### Setting the volume per atom of GaCuS2 (I-42d) through the share of S replaced by Te

This section finds the share of S replaced by Te that gives GaCuS2 (I-42d) a volume per atom of 26.9 Å³. The tolerance is 0.4 Å³. PBEsol calculations in the unnamed plane-wave code are used. Calculations can be done at 0, 25, 50, 75 and 100 % only.

The first run, at 75 %, gives 24.4 Å³. The result falls short of the target. With one point the direction is unknown, so we try 100 %, which gives 26.8 Å³. The result meets the target of 26.9 Å³ within the tolerance. The search ends after two runs.